The question here is which of 11 crystals that contain indium has a band gap of 0.430 eV, within 0.070 eV, with the band gap calculated for one candidate at a time at the r2SCAN level in VASP. The geometries entering these calculations stem from an earlier relaxation with PBE. For all candidates the mean atomic mass is available in advance, as the following table shows.

```
candidate            mean atomic mass (u)
In3Sb2As (P3m1)                       110
Al2Ga2InAsP4 (Cm)                      51
Ga2In3Sb3As2 (Imm2)                   100
AlInNi2 (P4/mmm)                       65
Li2GaInSe4 (Pm)                        64
Ga3In3Sb4As2 (Cm)                      99
ScInBN3 (P-3m1)                        35
AlGa2InSb4 (Pm)                        96
ScZn2Al2InO8 (Pm)                      34
InCuTe2 (I-42d)                       108
Al2GaInCu4O8 (P2/m)                    39
```

For crystals that contain indium, earlier results show that the mean atomic mass and the band gap mostly move in opposite directions, with a higher mean atomic mass usually coinciding with a smaller band gap, and the search made use of this.

1. Calculated first, Al2GaInCu4O8 has a band gap of 1.419 eV.
2. The value lies above the target, which points to a candidate whose mean atomic mass is higher. For AlInNi2, with 65 u, the result is 0.000 eV.
3. A straight line through the last two results puts the target at a mean atomic mass of about 57 u. Of the remaining candidates, Al2Ga2InAsP4 comes nearest with 51 u, and it gives 1.852 eV.
4. Drawing a straight line through the two most recent results places the target at a mean atomic mass of roughly 62 u, which leads to Li2GaInSe4 (64 u) and a result of 0.427 eV.

Li2GaInSe4 meets the target with 0.427 eV, after four runs.